Finding the biaxial strain in the (0001) plane that gives SiSn (P6_3mc) a chosen mean nearest-neighbour distance

Which biaxial strain in the (0001) plane gives SiSn (P6_3mc) a mean nearest-neighbour distance of 2.579 Å, within 0.002 Å? We answer this with r2SCAN+D3(BJ)+SOC calculations in the unnamed plane-wave code. Runs are available at -1.5, -1, -0.5 and 0 % and at no other setting, so the answer must be one of these.

Our first setting is 0 %. It gives 2.590 Å.

The last value is too high, and stretching a crystal usually moves its atoms apart. So we step to -1 %, where the calculation returns 2.576 Å.

We now know the target falls between -1 % and 0 %. At -0.5 % we obtain 2.584 Å.

No available setting meets the tolerance. The target of 2.579 Å falls between -1 % and -0.5 %, of which -1 % comes closer with 2.576 Å. Interpolating linearly between them, we expect the target at roughly -0.81 %.

We now collect the runs above in one table, keeping the order in which they ran.

| strain (%) | mean nearest-neighbour distance (Å) |
|---|---|
| 0 | 2.590 |
| -1 | 2.576 |
| -0.5 | 2.584 |